We want to find the strain along [100] under uniaxial stress at which V2MoO8 (Cmm2) has a minimum direct gap of 1.64 eV, give or take 0.01 eV. The runs use r2SCAN in the unnamed plane-wave code. Calculations are possible at -1, 0, +1 and +2 %, and at no other settings.

Our first setting is 0 %, which gives 1.72 eV. That is too high, and one run does not tell us which way to go, so we try +1 % next. It gives 1.68 eV.

A linear estimate from the last two runs suggests +2.0 %. The nearest setting on offer is +2 %, and it gives 1.64 eV. The result falls within the tolerance, which completes the search.